At what thickness of a film with (110) faces does WSi2 (I4/mmm) reach a work function of 4.335 eV, within 0.003 eV? Calculations with PBE in VASP can answer that, as follows. Only the following settings can be run: 4.6, 6.9, 9.1 and 11.4 Å.

A first run at 4.6 Å comes out at 4.385 eV.

The first run used a setting at one end of the range, and its value came out too high. That leaves only the settings on one side, so the next run uses 6.9 Å. It gives 4.337 eV.

That falls within the tolerance around the target, which ends the search.